At which biaxial strain in the (001) plane does the minimum direct gap of ZnSe (zinc blende) reach 2.188 eV, within 0.010 eV? We answer this with HSE06@PBE calculations in GPAW. The crystal structures were relaxed beforehand with PBEsol. Settings available for runs: -2, -1, 0, +1 and +2 %. Intermediate values are not covered.

The search begins at +1 %, with a result of 2.276 eV. Too high, but one run alone gives no direction. A second run at −1 % gives 2.379 eV.

From a linear estimate the target lies at about +2.7 %. Running at the nearest setting, +2 %, yields 2.186 eV. This meets the target of 2.188 eV within tolerance, and the search ends after three runs in total.